**Finding the number of layers that gives WS2 (P6_3/mmc) its wanted band gap**

This search asks at which number of layers WS2 (P6_3/mmc) reaches a band gap of 1.49 eV, within 0.05 eV. GPAW 26.7.0 with HSE06@PBE supplies the values. The crystal structures come from an earlier relaxation with PBE+D3(BJ). Only the settings 1, 2, 3 and 5 layers are available for a run, and the search stays within them.

Starting at 3 layers, we find 1.63 eV. We need a second point, because the value is too high and one run does not show the way. At 1 layer we get 2.46 eV. The last step goes the wrong way, so the next run lies on the other side, at 5 layers. It gives 1.46 eV. The result falls within the tolerance, which completes the search.